## Finding a wanted formation energy among crystals that contain bismuth

This search asks which of 12 crystals that contain bismuth reaches a formation energy of -2.0362 eV/atom, within 0.1000 eV/atom. The formation energy is computed for a single candidate at each step, with r2SCAN+rVV10 in the unnamed code.

For each candidate, the volume per atom is known from earlier calculations and appears below.

```
candidate     structure  volume per atom (Å³)
Bi5Sb3              R3m                 33.89
Ca2TaBiO6          Pmm2                 16.08
Sr2Ti2Bi2OF2     I4/mmm                 20.00
GeBi4Te7          P-3m1                 33.47
LaScFeBiO6           R3                 12.76
LaBiS2O          P4/nmm                 22.71
LiMoBiO6           Imma                 15.68
Sr2Ca2BiSbO        I4mm                 27.85
Ga2Bi2Te3S3          Pm                 26.86
LaGaBi2O6            R3                 14.58
BiAsTe2            P3m1                 30.52
Y2Bi2NCl           P3m1                 24.54
```

In earlier results for crystals that contain bismuth, volume per atom and formation energy mostly rise together: a larger volume per atom tends to mean a higher formation energy.

The search begins with LiMoBiO6, which gives -1.5348 eV/atom.

Since the result is above the target, we pick a crystal with a smaller volume per atom, namely LaScFeBiO6 (12.76 Å³). It gives -2.6922 eV/atom.

A linear estimate from the last two results points to a volume per atom near 14.42 Å³. Among those left, LaGaBi2O6 is closest with 14.58 Å³, and its result is -2.0386 eV/atom.

That meets the target of -2.0362 eV/atom, and this crystal is the one we were after.